**Finding the pressure that gives LiF (rock salt) a chosen density**

The task here is to find the pressure that brings the density of LiF (rock salt) to 2.84 g/cm³, with a tolerance of 0.03 g/cm³. The answer comes from calculations with r2SCAN+D3(BJ) using GPAW. Calculations are available only at the following settings: 0, 5, 10, 15 and 20 GPa.

The search begins at 0 GPa, where the result is 2.68 g/cm³.

The value so far is too low. Since pressure raises the density, the next setting should lie on the side this indicates, so we try 5 GPa. It gives 2.84 g/cm³. This lies close enough to the target, and we stop here.